The goal here is to find, among 10 crystals that contain tin, one with an effective hole mass of 0.26 mₑ, within 0.05 mₑ. Candidates were calculated one after another with r2SCAN in the unnamed code.

Earlier calculations give the following values of minimum direct gap for the candidates.

\begin{tabular}{lr}
\hline
candidate & minimum direct gap (eV) \\
\hline
SrSnO3 (P6\_3mc) & 3.043 \\
Na2BeSnS4 (I-4) & 2.898 \\
SrSn2PbO6 (I-42m) & 2.671 \\
MgSnSe3 (R-3) & 0.811 \\
HfSiSn2O8 (Cmmm) & 2.991 \\
SnC (P3m1) & 1.046 \\
Ti2Sn3O10 (P4\_2/mnm) & 2.265 \\
WSnO5 (Pmc2\_1) & 2.045 \\
BaHfSn2O7 (Imma) & 2.877 \\
CdSn2O3 (C2/m) & 1.988 \\
\hline
\end{tabular}

Among crystals that contain tin, a larger minimum direct gap has mostly gone with a larger effective hole mass in earlier results, and the search uses this.

1. The search begins with Na2BeSnS4, which gives 0.68 mₑ.
2. Above the target, so the search turns to a smaller minimum direct gap. For SrSn2PbO6, with a minimum direct gap of 2.671 eV, the result is 1.42 mₑ.
3. With SrSn2PbO6 the value went the wrong way, contrary to the rule of thumb. Clearly the minimum direct gap does not decide everything, and the search goes on. Since the value is too high, the next candidate should have a smaller minimum direct gap. That is CdSn2O3, at 1.988 eV, and it yields 1.22 mₑ.
4. That is too high, so a crystal with a smaller minimum direct gap comes next: SnC, with a minimum direct gap of 1.046 eV. It gives 0.23 mₑ.

This crystal is the one we were looking for, so the search stops here.